Which of these 11 crystals of two elements comes to a density of 15.64 g/cm³, within 0.30 g/cm³? Each is calculated in turn with PBEsol+D4 using the unnamed plane-wave code.

The table below gives the known mean atomic mass of every candidate.

\begin{tabular}{lr}
\hline
candidate & mean atomic mass (u) \\
\hline
Ta2N (CdI2 type) & 125.30 \\
PtSe2 (CdI2 type) & 117.67 \\
Al2O3 (P-3m1) & 20.39 \\
NaCl (CsCl type) & 29.22 \\
KBr (rock salt) & 59.50 \\
HfO2 (rutile) & 70.16 \\
CsBr (rock salt) & 106.41 \\
AlN (rock salt) & 20.49 \\
AlN (zinc blende) & 20.49 \\
MgB2 (P6/mmm) & 15.31 \\
CdS (zinc blende) & 72.23 \\
\hline
\end{tabular}

Among crystals of two elements, a higher mean atomic mass has mostly gone with a higher density in earlier results, and the search uses this.

We begin with AlN (rock salt). Its density comes out as 4.18 g/cm³. Too low. The next candidate should have a higher mean atomic mass, so we take Ta2N (125.30 u). Its result is 15.79 g/cm³. That settles the search: this crystal is the one wanted.